Exercise: at which biaxial strain in the (001) plane does the strain normal to the plane of TaNb2C3 (Immm) reach -1.20 %, within 0.10 %? We answer this with calculations using LDA in the unnamed code. Only the following settings can be computed: -2, -1, +1 and +2 %.

At -2 %, the first calculation gives 1.36 %. The value so far is too high. We know that a crystal that is stretched in a plane usually gets thinner across it. So the next setting is -1 %, on the side this points to. It gives 0.66 %.

A linear estimate from the last two runs gives about +1.7 %. The nearest available setting is +2 %. There we get -1.18 %. This is within the tolerance, so the search ends.